The 11 crystals that contain nickel considered here are calculated one at a time with PBE in VASP 6.6.1, until one gives a volume per atom of 8.86 Å³ within 0.50 Å³.

The mean atomic mass of each candidate is already known and is listed below.

| candidate | mean atomic mass (u) |
|---|---|
| HoNi4S7 (Pmmn) | 52.01 |
| Ni3Mo3B (Fd-3m) | 67.82 |
| Tb3Ni3Bi4 (I-43d) | 148.88 |
| ScNiB4 (Pbam) | 24.48 |
| Sc3Ga4Ni9 (Pm-3m) | 58.87 |
| Hf6V7Ni (P6_3/mmc) | 106.16 |
| Nb2NiSe6 (P4_2/mnm) | 79.81 |
| MnFe2Ni (Pmmm) | 56.33 |
| Er3Ni2GeP (Pbcm) | 103.25 |
| Co2NiSiGe (P-6m2) | 55.45 |
| Fe5NiO8 (F-43m) | 33.28 |

Earlier results for crystals that contain nickel show that those with a higher mean atomic mass mostly have a larger volume per atom. This guides the choice of candidate.

1. The first calculation, for Tb3Ni3Bi4, yields 22.93 Å³.
2. With the result above the target, Fe5NiO8 follows, having a mean atomic mass of 33.28 u, which is lower. Its result is 10.47 Å³.
3. The result exceeds the target. The next candidate is therefore ScNiB4, whose mean atomic mass is lower at 24.48 u, and it yields 8.79 Å³.

This crystal meets the target within the tolerance and is the one sought, found after three runs.